I want to find, among 11 films that contain zinc, one with an ionisation energy of 6.898 eV, within 0.080 eV. I compute the candidates one after another with HSE06 in VASP. For the structures, I used those obtained earlier by relaxation with LDA. Earlier calculations give the following band gap for the candidates.

| candidate | crystal structure | film | band gap (eV) |
|---|---|---|---|
| Zn5Be15Te2S18(11-20) | – | 9 Å, Te at the surface | 3.3 |
| Zn2Ge2As3P(110) | – | 8 Å, P at the surface | 1.0 |
| InGaZnO4(11-20) | R3m | 4.9 Å | 2.7 |
| Zn2AsBr(11-20) | R3m | 4.1 Å | 3.3 |
| ZnS(11-20) | R3m | 3.7 Å | 4.3 |
| BaZn2As2(010) | Pnma | 8.4 Å | 1.5 |
| HgZnTe2(11-20) | R3m | 8.8 Å | 1.9 |
| ZnSe(110) | zinc blende | 5.9 Å | 2.8 |
| ZnGeAs2(110) | – | 8 Å, As at the surface | 0.9 |
| Zn2Ge2BiAs3(110) | – | 8 Å, Bi at the surface | 0.6 |
| Zn5Se2S3(11-20) | R3m | 7.6 Å | 3.6 |

In earlier results for films that contain zinc, the ones with a larger band gap have mostly shown a higher ionisation energy. This guides which candidate I try next.

1. I begin with BaZn2As2(010) and obtain an ionisation energy of 4.008 eV.
2. The value is below the target. I move to ZnS(11-20), whose band gap is larger (4.3 eV), and obtain 6.867 eV.

This is the crystal sought. The search is complete.